# Selection of a crystal by degree of spin polarisation near the Fermi level from crystals of space group Fm-3m

A degree of spin polarisation near the Fermi level of 65 %, to within 2 %, is the aim of a search among 9 crystals of space group Fm-3m. Candidates are calculated one at a time with r2SCAN in VASP. Prior to these calculations, the structures had been relaxed with LDA.

The table below gives the mean atomic mass, which is known beforehand for each candidate.

| candidate | mean atomic mass (u) |
|---|---|
| Mn6ZnGaN2 | 49 |
| La2TiMnO6 | 48 |
| Sr2FeCoO6 | 39 |
| Cr3Te | 71 |
| Mn6GaAgN2 | 54 |
| La2AlFeO6 | 46 |
| Ba2FeCoO6 | 49 |
| FeCoPb2O6 | 63 |
| Ca2FeCoO6 | 29 |

Earlier results for crystals of space group Fm-3m show that a higher mean atomic mass mostly goes with a lower degree of spin polarisation near the Fermi level. This is used to guide the choice.

As the first candidate, Mn6ZnGaN2 is calculated, and its degree of spin polarisation near the Fermi level comes out as 23 %. The value lies below the target. The next candidate, Ca2FeCoO6, has a lower mean atomic mass (29 u) and yields 66 %. This crystal is therefore the one sought, and the search is ended.